Adjusting biaxial strain in the (11-20) plane to bring TiCrC2 (R-3m) to a target volume per atom

I want the biaxial strain in the (11-20) plane at which TiCrC2 (R-3m) has a volume per atom of 9.075 Å³, to within 0.020 Å³. The runs are PBEsol calculations in Quantum ESPRESSO. My calculations are restricted to -1.6, -0.8, 0, +0.8 and +1.6 %, so the answer has to come from those runs.

First run at +0.8 %: 9.031 Å³.

The last result is too low, and stretching a crystal usually gives it more volume. I therefore chose +1.6 % as the next setting. Result: 9.133 Å³. Search finished with no setting inside the tolerance. +0.8 % and +1.6 % sit next to each other and their results enclose 9.075 Å³. The better of the two is +0.8 %, giving 9.031 Å³. A straight line through both results crosses 9.075 Å³ at about +1.15 %.